Which strain along [010] under uniaxial stress gives the wanted mean nearest-neighbour distance for WP2 (C2/m)

To find the strain along [010] under uniaxial stress that gives WP2 (C2/m) a mean nearest-neighbour distance of 2.372 Å (within 0.001 Å), I ran VASP with PBEsol at several settings. The calculations can only be done at -3, -1.5, 0, +1.5 and +3 %, so those are the values to pick from.

The starting point was 0 %, which gave 2.379 Å. The value is too high. From physics, stretching a crystal usually moves its atoms apart. So the next run uses -3 %. The result is 2.372 Å. This lies within the tolerance of the target. The search took two runs.